### Which thickness of a film with (110) faces gives MgVO3 (Cmcm) the ionisation energy we want?

For MgVO3 (Cmcm), which thickness of a film with (110) faces gives an ionisation energy of 5.43 eV, within 0.01 eV? I find out by running N12-SX calculations in VASP 6.6.1. I took crystal structures that had already been relaxed with HSE06. For this exercise, runs are possible at 4.7, 9.3, 14 and 18.6 Å only.

The first calculation is at 9.3 Å. It gives 5.48 eV. Too high, but from one point I do not know which way to move. A second run at 4.7 Å gives 5.64 eV. Wrong direction. I therefore try 14 Å on the opposite side, which gives 5.45 eV. I keep going the same way, to 18.6 Å, since the last step was right but too short. It yields 5.43 eV. That is within the tolerance, which ends the search.